This search runs through 9 crystals that contain gallium to find a minimum direct gap of 1.68 eV, allowing 0.10 eV. Calculations with PW91 in SIESTA are done for one crystal at a time. The table gives the known mean atomic mass for every candidate.

| candidate | structure | mean atomic mass (u) |
|---|---|---|
| CaGa2Se4 | I-4 | 70.8 |
| YGaN2 | P-4m2 | 46.7 |
| Al3GaO6 | Cm | 24.7 |
| ScGaSb2 | P3m1 | 89.5 |
| Ga2HgSe4 | I-4 | 93.7 |
| Ga4As3P | Cm | 66.8 |
| GaAl3N4 | P3m1 | 25.8 |
| GaAlSb2 | P3m1 | 85.1 |
| Al2GaN3 | P6_3mc | 27.6 |

Earlier results for crystals that contain gallium show that those with a higher mean atomic mass mostly have a smaller minimum direct gap. This guides the choice.

Ga4As3P is calculated first and gives a minimum direct gap of 0.41 eV.

The value lies below the target. Next comes Al2GaN3, which has a lower mean atomic mass, namely 27.6 u, and gives 3.09 eV.

By a linear estimate from the last two results, the target corresponds to a mean atomic mass near 48.2 u. YGaN2, with 46.7 u, is the closest remaining candidate and gives 1.66 eV.

This crystal is the one sought, and the search ends.